A target band gap among crystals of space group C222

The workflow calculates the band gap of 11 crystals of space group C222, one at a time. It stops when a result lies within 0.1 eV of 2.6 eV. The calculations use r2SCAN in the unnamed code.

The table below gives the known mean nearest-neighbour distance of each candidate. The values are taken from earlier calculations.

```
candidate      mean nearest-neighbour distance (Å)
Si3Sn9O16                                     1.91
WMo2Sn6                                       2.90
Al5InSb6                                      2.69
Zr2CoNi2RuSi4                                 2.39
TaV2Ge6                                       2.59
ZnPtSn8                                       2.82
ZrTaMo2Si8                                    2.53
ZrHfTi2O8                                     1.98
TiSi2O6                                       1.63
Al5InAs6                                      2.47
Al5InP6                                       2.39
```

For crystals of space group C222, earlier results show a trend. Where the mean nearest-neighbour distance is larger, the band gap is mostly smaller. The choice of candidates follows this trend.

The first calculation is for Al5InSb6. The band gap is 1.4 eV. The value is too low. Zr2CoNi2RuSi4 is calculated next, because its mean nearest-neighbour distance of 2.39 Å is smaller. The result is 0.0 eV. The rule of thumb fails for Zr2CoNi2RuSi4, whose result moved away from the target. This shows that the mean nearest-neighbour distance does not explain everything. The search proceeds. Since the value is too low, the next crystal needs a smaller mean nearest-neighbour distance. TiSi2O6 has a mean nearest-neighbour distance of 1.63 Å. Its calculated value is 4.7 eV. The last two results define a straight line in mean nearest-neighbour distance. This line meets the target near 1.97 Å. ZrHfTi2O8 is nearest to that, at 1.98 Å, and gives 2.6 eV. This is the crystal the search was looking for. It was found after four runs.